For TaWAs2 (Pmm2), the strain along [001] under uniaxial stress is sought at which the volume per atom equals 16.38 Å³, within 0.01 Å³. Calculations with PBEsol, carried out in GPAW, provide the answer. It should be understood that results can be obtained solely at -1.5, -1, -0.5 and 0 %.

Starting at 0 %, one obtains 16.50 Å³.

At this stage the result is too high. It is known that stretching a crystal usually gives it more volume, and the search therefore moves to −1 %, where the value is 16.42 Å³.

A linear estimate from the last two results places the target near −1.50 %. The run is therefore made at −1.5 %, the closest setting available, and yields 16.38 Å³.

The deviation from the target is within the tolerance, and the search ends here.